## Transverse strain of TiMoCN (P3m1) as a function of strain along [1-100] under uniaxial stress

The question addressed is at which strain along [1-100] under uniaxial stress the transverse strain of TiMoCN (P3m1) comes to -0.16 %, within 0.02 %. It is answered with PBE calculations in VASP 6.6.1. Runs are possible only at the following settings: -1, -0.5, +0.5 and +1 %.

A value of 0.10 % results from the initial run at -0.5 %. Because a crystal that is stretched in one direction usually shrinks across it, and the value so far is too high, the search was moved to +1 %. A value of -0.19 % was found. The target lies between the results at -0.5 % and +1 %, so +0.5 % is run next. It gives -0.10 %. Between the adjacent settings +0.5 % and +1 % the result passes -0.16 %, but neither run is within the tolerance. The search therefore ends with no setting found. -0.19 %, for +1 %, is the closest value, and a straight line between the two results reaches -0.16 % at about +0.83 %.